The target was an ionisation energy of 5.073 eV, within 0.040 eV. The candidates were 10 films that contain selenium. I calculated one at a time, with LDA in CP2K. All crystal structures come from an earlier relaxation with PBEsol.

Below is what earlier calculations give for the band gap of each candidate.

```
candidate           crystal structure                     film  band gap (eV)
Zr2Ge4SeO11(10-11)                  –  12 Å, Se at the surface           2.11
Sc2SeSO(11-20)                 P6_3mc                    5.3 Å           1.42
Tl2BiSbSe4(010)                  C2/m                    4.2 Å           1.43
Sb4Te3Se3(010)                   C2/m                    8.3 Å           0.79
Zn3Cd2SeS4(11-20)                 R3m                    5.9 Å           1.89
MnHgTeSe(11-20)                  P3m1                    8.8 Å           0.19
Zn3CdHgSe5(100)                  Imm2                    6.2 Å           1.21
Ge3SnTe2Se2(010)                   Cm                    4.1 Å           0.79
Pb5TeSeS3(11-20)                  R3m                    8.6 Å           1.05
GeSn2Te2Se(11-20)                P3m1                    8.5 Å           0.58
```

Among films that contain selenium, a larger band gap mostly goes with a higher ionisation energy. That guides the choice here.

Zn3Cd2SeS4(11-20) came first, with a result of 5.966 eV. Too high. Next was Sb4Te3Se3(010), with a smaller band gap of 0.79 eV. The result was 5.067 eV. Sb4Te3Se3(010) hits the target at 5.067 eV, after two runs.